Step by step: choosing the strain along [001] under uniaxial stress for a wanted Drude plasma energy in TiN (rock salt)

We searched for the strain along [001] under uniaxial stress at which TiN (rock salt) had a Drude plasma energy of 7.618 eV, allowing a deviation of 0.006 eV. All runs used PBE in VASP. We could only run calculations at 0, +1.2, +2.4 and +3.6 %, so we limited the search to these settings.

Our first run was at +2.4 %. It gave 7.562 eV.

We were below the target and did not yet know the direction, so we tested +1.2 %. The result was 7.615 eV. This met the target of 7.618 eV within the tolerance, so we stopped.